The aim is to find which of 13 crystals of three elements has a minimum direct gap of 0.7 eV, within 0.1 eV, calculating one candidate at a time with PBEsol in FLEUR MaX-R8.1.

The table gives the known mean atomic mass of every candidate.

| candidate | structure | mean atomic mass (u) |
|---|---|---|
| Hf3SiO8 | Pmmm | 57.6 |
| HfTiO4 | C2/m | 48.4 |
| Ga3As2P | P6_3mc | 65.0 |
| LiNbO3 | Amm2 | 29.6 |
| PbSb2O6 | P-31m | 60.7 |
| MgZn6O7 | C2/m | 37.8 |
| KMgSb | P4/nmm | 61.7 |
| SrCa2F6 | P-3m1 | 31.3 |
| KRhO2 | R-3m | 43.5 |
| ZrTiO4 | I4_1md | 33.8 |
| CsLiS | P6_3/mmc | 57.3 |
| Ca2AsI | R-3m | 70.5 |
| Mg5ZnO6 | Cmmm | 23.6 |

Guiding the choice is a rule from earlier results for crystals of three elements: as mean atomic mass rises, minimum direct gap mostly falls. Starting with KMgSb, the calculation gives 1.3 eV. Too high. Next is Ga3As2P, whose mean atomic mass of 65.0 u is higher, with a result of 0.7 eV. This crystal is the one that was looked for, and the search ends here.